Calculations with optB88-vdW in VASP are used to find, among 9 crystals of space group I4mm, a crystal with a density of states near the Fermi level of 0.494 states/eV per atom, within 0.009 states/eV per atom. The candidates are treated one at a time. Each candidate is listed below together with its mean atomic mass, which is already known.

```
candidate   mean atomic mass (u)
WSiGe                       94.9
LaRhSn3                    119.6
NbW2Si3Ge3                  84.7
MnAlMo                      59.3
VW2Si3Ge3                   80.1
HfW2Si3Ge3                  94.3
VAlMo                       58.0
LaRhSi3                     65.2
CoW2Si3Ge3                  81.0
```

Among crystals of space group I4mm, a higher mean atomic mass has generally been found to accompany a lower density of states near the Fermi level in earlier results. The selection of candidates is guided accordingly.

For HfW2Si3Ge3, the first crystal considered, the density of states near the Fermi level comes out as 0.264 states/eV per atom. To raise the result, a candidate with a lower mean atomic mass is selected, namely VAlMo (58.0 u). It yields 0.624 states/eV per atom. A linear estimate from the last two results puts the target near a mean atomic mass of 71.1 u. The closest remaining candidate is LaRhSi3 (65.2 u), which yields 0.364 states/eV per atom. Drawing a straight line through the two most recent results, the target corresponds to a mean atomic mass of roughly 61.6 u. Among the candidates left, MnAlMo, with 59.3 u, lies closest, and its calculation gives 0.489 states/eV per atom. This crystal is therefore the one that was sought, and the search ends after four runs.